This section determines the biaxial strain in the (0001) plane for which TiSiC2 (P6_3mc) attains a mean nearest-neighbour distance of 1.9370 Å, to within 0.0010 Å, using PBEsol calculations in Quantum ESPRESSO 7.5. It should be kept in mind that the runs are restricted to the settings -1.5, 0, +1.5 and +3 %.

As a starting point, a run at 0 % yields 1.9278 Å. Stretching a crystal usually moves its atoms apart, as is known from physics. With the current value too low, this fixes the side on which the next setting lies, and +1.5 % was therefore run. Its result was 1.9371 Å. This is within the tolerance, and the search ends here after two runs.